Which of the crystals of space group P-3m1 has the wanted elastic constant C11

Among 14 crystals of space group P-3m1, we looked for one with an elastic constant C11 of 297.05 GPa, allowing 20.00 GPa, and evaluated the candidates one by one with PET-OMAD-S in UPET.

For each candidate the formation energy is already known from earlier calculations:

```
candidate  formation energy (eV/atom)
Sc2InN3                         -1.32
GaIn2N3                          0.09
SrAl2H2                         -0.33
Ga3Cu2                          -0.06
MgCu2N2                          0.14
Cu3Pt2                           0.16
Ta5VC6                          -0.65
Nb2VC3                          -0.56
ZrTa2N3                         -1.40
HfTa5C6                         -0.76
Sn6SeS5                         -0.46
RbAu3Se2                        -0.36
Hf2TaC2N                        -1.29
BaCd2P2                         -0.60
```

In earlier results for crystals of space group P-3m1, the elastic constant C11 was mostly lower where the formation energy was higher. The search uses this as a guide.

1. For Nb2VC3, the first candidate, the elastic constant C11 is 479.33 GPa.
2. Too high, so a higher formation energy was needed next. GaIn2N3, with a formation energy of 0.09 eV/atom, yields 307.95 GPa.

That is close enough to the target, 297.05 GPa, and the search ends with this crystal after two runs.